The question here is which of 12 crystals that contain ruthenium has a formation energy of -1.2340 eV/atom, within 0.0400 eV/atom. The formation energy is calculated with LAK in VASP 6.6.1, one candidate at a time. Each candidate's mean atomic mass is known in advance and appears in the table below.

| candidate | mean atomic mass (u) |
|---|---|
| TaRuBi (half-Heusler) | 163.67 |
| LuRu2Si2 (I4/mmm) | 86.66 |
| IrRuO4 (Cmmm) | 59.55 |
| PtRu3 (Pmm2) | 124.57 |
| NbCoIrRu (Pmmm) | 111.28 |
| Ru4BiP (P4mm) | 107.37 |
| CoIrRuW (Pmmm) | 134.02 |
| Al4Ru3Os (Im-3m) | 75.17 |
| Ta2Co3Ru3 (Pmmm) | 105.24 |
| NbPtRu2 (P4/mmm) | 122.53 |
| Ru4SiGe3 (R3) | 81.28 |
| Ru4SiPb3 (R3) | 131.75 |

We rely on a trend seen in earlier results for crystals that contain ruthenium. Those with a higher mean atomic mass mostly have a higher formation energy.

1. For the first candidate, PtRu3, the formation energy comes out as 0.0355 eV/atom.
2. Since the result exceeds the target, the next choice is IrRuO4, whose mean atomic mass of 59.55 u is lower. It yields -1.2264 eV/atom.

The search therefore ends with this crystal.